Searching among crystals that contain nickel for a prescribed density of states near the Fermi level

Which of 12 crystals that contain nickel has a density of states near the Fermi level of 0.48 states/eV per atom, within 0.03 states/eV per atom? We calculate the density of states near the Fermi level one candidate at a time with PBEsol in VASP. The candidates and their volume per atom, as obtained in earlier calculations, are:

| candidate | volume per atom (Å³) |
|---|---|
| NiAuSn8 (C222) | 23.5 |
| InNiAg (I4mm) | 15.7 |
| Co2NiPt (C2/m) | 11.7 |
| NiPtRu2 (P4/mmm) | 13.1 |
| Co8NiMo (P3m1) | 10.9 |
| Ti2NiMo (Heusler) | 14.0 |
| CoNi2AgGe4 (Pm) | 14.1 |
| Ni3PdSiGe (P3m1) | 11.8 |
| Na4NiPdAs4 (C2/m) | 21.3 |
| MgMn2GaNi4 (R-3m) | 12.0 |
| Na2NiGeO4 (P-3m1) | 12.7 |
| Zn3Ni (P4/mmm) | 12.8 |

The choice of the next candidate follows a trend seen in earlier results for crystals that contain nickel: a larger volume per atom mostly accompanies a lower density of states near the Fermi level.

We start with Na2NiGeO4, which gives 0.53 states/eV per atom. Since the value lies above the target, we choose NiPtRu2, a crystal with a larger volume per atom (13.1 Å³). It returns 1.65 states/eV per atom. Contrary to the expected trend, NiPtRu2 moves the result away from the target. The volume per atom is clearly not the whole story. To lower the result, the search moves to a larger volume per atom with Na4NiPdAs4 (21.3 Å³), which gives 0.18 states/eV per atom. Since the value lies below the target, we choose InNiAg, a crystal with a smaller volume per atom (15.7 Å³). It returns 0.48 states/eV per atom. With the target of 0.48 states/eV per atom met, this crystal is the one sought, found after four runs.